The question is which of 9 crystals that contain cadmium has a shear modulus of 9 GPa, within 1 GPa. It is answered by calculating the shear modulus of the candidates one by one, with PBE+D3 in CP2K 2026.2.

Earlier calculations have provided the formation energy of all candidates. They are collected in the following table.

```
candidate    structure  formation energy (eV/atom)
Cd3Bi2S2Cl8       C2/m                      −0.985
CdHgBr4          P-4m2                      −0.854
CdHgI4           P-4m2                      −0.718
Cd3TeSeS          P3m1                      −0.542
Li4ZnCdCl8       F-43m                      −1.663
Cd2Hg2SeS3        P3m1                      −0.433
Cd5Hg2TeS6         R3m                      −0.513
Li2CdCl4        spinel                      −1.655
CdTe          wurtzite                      −0.417
```

For crystals that contain cadmium, the formation energy and the shear modulus have mostly risen together in earlier results: a higher formation energy went with a higher shear modulus. The next candidate is chosen on this basis.

First, Cd3Bi2S2Cl8 is calculated, and a value of 11 GPa is found. This result is too high, so a crystal with a lower formation energy is chosen next: Li2CdCl4, whose formation energy is −1.655 eV/atom. It gives 9 GPa. This result lies within the tolerance, and the search among the crystals is stopped here after two runs.